**Dependence of the shortest interatomic distance of SnSe2 (2H-MoS2 type) on pressure**

This section determines the pressure at which the shortest interatomic distance of SnSe2 (2H-MoS2 type) equals 2.716 Å to within 0.004 Å, using PBEsol calculations in the unnamed plane-wave code. Only the settings 0, 0.3, 3, 5, 7.5 and 10 GPa are accessible to the calculations.

A first calculation at 0 GPa gives 2.779 Å. The current value is too high. It is known that pressure usually brings the atoms closer together. The search therefore moves to 3 GPa, which yields 2.751 Å. From a linear estimate based on the last two runs, the target lies at about 6.75 GPa. The next run is therefore made at 7.5 GPa, the nearest available setting, and gives 2.717 Å. This value meets the target of 2.716 Å within the tolerance, and no further run is needed.